A formation energy of -0.52 eV/atom, within 0.10 eV/atom, is sought among 11 crystals of space group I-4. The formation energy of each candidate is obtained separately from a MACE-MPA-0+D3(BJ) calculation in MACE 0.3.16.

For each candidate the volume per atom is already known from earlier calculations, and these values are collected in the following table.

```
candidate   volume per atom (Å³)
KLaAu4O8                  14.308
SiGe5N8                   11.219
Ba2SiGeN4                 14.976
CaCu2GeTe4                30.048
BaSrZrTiO6                13.544
CsLaAu4O8                 15.155
Zr2TiSiO8                 10.559
GaCu2BS4                  15.992
ZnCu2GeTe4                26.996
LiIn2AuSe4                26.296
GaPO4                     15.072
```

For crystals of space group I-4, earlier calculations indicate that where the volume per atom is larger, the formation energy is mostly higher as well. This trend steers the search.

The crystal BaSrZrTiO6 comes first, and its formation energy turns out to be -3.40 eV/atom.

To bring the result up, a crystal with a larger volume per atom is needed, and CaCu2GeTe4, with a volume per atom of 30.048 Å³, gives -0.27 eV/atom.

By a linear estimate from the last two results, the target corresponds to a volume per atom near 28.730 Å³. The closest remaining candidate is ZnCu2GeTe4 (26.996 Å³), which yields -0.11 eV/atom.

The result for ZnCu2GeTe4 moved away from the target, against the rule of thumb, so the volume per atom is clearly not all that counts. The search continues nonetheless. To bring the result down, a crystal with a smaller volume per atom is needed, and LiIn2AuSe4, with a volume per atom of 26.296 Å³, gives -0.57 eV/atom.

With this the result falls inside the tolerance, which identifies the crystal that was looked for.